Finding a crystal with the wanted elastic constant C12 among crystals of space group P3m1 that contain sulfur

Out of 9 crystals of space group P3m1 that contain sulfur, I wanted one whose elastic constant C12 came to 44.9 GPa within 0.5 GPa. I ran SevenNet-0 calculations in SevenNet, one candidate after another. I started from the mean nearest-neighbour distance values that earlier calculations had produced for the candidates:

```json
[
  {"candidate": "Cd3HgSe2S2", "mean nearest-neighbour distance (Å)": 2.6156},
  {"candidate": "MgHg5Se3S3", "mean nearest-neighbour distance (Å)": 2.6075},
  {"candidate": "MgZn5Se3S3", "mean nearest-neighbour distance (Å)": 2.4177},
  {"candidate": "Zn2Be2SeS3", "mean nearest-neighbour distance (Å)": 2.2271},
  {"candidate": "MnCd2NiS4", "mean nearest-neighbour distance (Å)": 2.3737},
  {"candidate": "Cu7HgTe2S6", "mean nearest-neighbour distance (Å)": 2.2950},
  {"candidate": "Cd3HgSeS3", "mean nearest-neighbour distance (Å)": 2.5971},
  {"candidate": "MgCd5Se3S3", "mean nearest-neighbour distance (Å)": 2.5864},
  {"candidate": "Hg3TeS2", "mean nearest-neighbour distance (Å)": 2.6296}
]
```

For crystals of space group P3m1 that contain sulfur, a larger mean nearest-neighbour distance had mostly gone with a lower elastic constant C12 in earlier results. I chose candidates with that in mind. The search began with Cu7HgTe2S6, for which I got 68.2 GPa. The result was above the target, so the next candidate needed a larger mean nearest-neighbour distance. I chose Hg3TeS2 (2.6296 Å), which gave 31.0 GPa. The result fell short, so the next pick was MgZn5Se3S3, which has a smaller mean nearest-neighbour distance (2.4177 Å). That gave 46.4 GPa. Since the value was too high, I went for MgCd5Se3S3, with a larger mean nearest-neighbour distance of 2.5864 Å. It came out at 39.7 GPa. After four runs, I stopped the search with nothing found. The target was 44.9 GPa. The results and the search rule put the wanted mean nearest-neighbour distance between 2.4177 Å and 2.5864 Å, and no candidate left untried had a mean nearest-neighbour distance there. The nearest we got was MgZn5Se3S3, with 46.4 GPa.